Calculations with MACE-MPA-0 in MACE are used to find which of 11 crystals that contain magnesium reaches a formation energy of −1.95 eV/atom, within 0.07 eV/atom. We go through the candidates one by one. We start from values found in earlier calculations. The following table gives the mean nearest-neighbour distance for each candidate.

| candidate | structure | mean nearest-neighbour distance (Å) |
|---|---|---|
| Mg2TiGeO6 | P4/mmm | 2.0256 |
| SrMg2 | P6_3/mmc | 3.3814 |
| Mg3Cd3Se5S | P31m | 2.5920 |
| Mg3SeS2 | P-3m1 | 2.6461 |
| MgZn4O5 | Cm | 1.9963 |
| BaSrCaMgSi2O8 | P3m1 | 1.8527 |
| Mg3ZnO4 | P-6m2 | 2.0202 |
| MgCd3Se4 | P-43m | 2.6411 |
| Sr2MgPd2 | C2/c | 2.9388 |
| Mg3Zn5O8 | Amm2 | 1.9685 |
| MgCN2 | R-3m | 1.4869 |

Earlier results for crystals that contain magnesium show that those with a larger mean nearest-neighbour distance mostly have a higher formation energy. We use this to guide the choice. The first candidate is MgCd3Se4, which gives −0.79 eV/atom. That is too high, so next we pick a crystal with a smaller mean nearest-neighbour distance: MgZn4O5, at 1.9963 Å. It gives −1.81 eV/atom. A linear estimate from the last two results points to a mean nearest-neighbour distance of about 1.9078 Å. Among the remaining crystals, BaSrCaMgSi2O8 is closest at 1.8527 Å, and it yields −3.12 eV/atom. The last two results define a straight line. It reaches the target at a mean nearest-neighbour distance of roughly 1.9810 Å, so we take Mg3Zn5O8, with 1.9685 Å. The result is −2.00 eV/atom. That value is near enough to the target, and we stop here with this crystal.